Here, 10 films with (10-10) faces are candidates for an electron affinity of 3.78 eV, with a tolerance of 0.04 eV. Their electron affinities are calculated singly with HSE06, run in VASP, until one fits. Relaxation of the crystal structures preceded these calculations and was carried out with PBEsol. Each candidate's band gap is known from earlier work of this kind and is shown in the following table.

\begin{tabular}{lrrr}
\hline
candidate & crystal structure & film & band gap (eV) \\
\hline
ScGaO3(10-10) & P6\_3/mmc & 11.4 Å & 2.608 \\
InP(10-10) & wurtzite & 14.4 Å & 1.721 \\
Pb6SeS5(10-10) & P-3m1 & 7.3 Å & 1.504 \\
Ge(10-10) & P6\_3/mmc & 3.5 Å, H-capped & 2.170 \\
LiSbTe2(10-10) & P-3m1 & 7.4 Å & 1.536 \\
AlAs(10-10) & – & 14 Å, As at the surface & 2.147 \\
Al4As3P(10-10) & – & 14 Å, P at the surface & 2.273 \\
Sc2GaInO6(10-10) & P-3m1 & 5.8 Å & 2.844 \\
Zn3Se2S(10-10) & – & 10 Å, S at the surface & 3.062 \\
AlN(10-10) & wurtzite & 10.8 Å & 3.856 \\
\hline
\end{tabular}

The choice of candidates is guided by a trend seen in earlier results for films with (10-10) faces, in which a larger band gap is mostly accompanied by a smaller electron affinity. The first calculation, for Zn3Se2S(10-10), yields 3.42 eV. The result falls short of the target, and the search turns to a smaller band gap. The choice is ScGaO3(10-10), at 2.608 eV, which yields 3.22 eV. With ScGaO3(10-10), the value moved in the wrong direction, a reminder that the band gap is only a rough guide. The search proceeds. With the value below the target, InP(10-10) is chosen for its smaller band gap of 1.721 eV. Its result is 3.80 eV. The result identifies this crystal as the one sought, which concludes the search.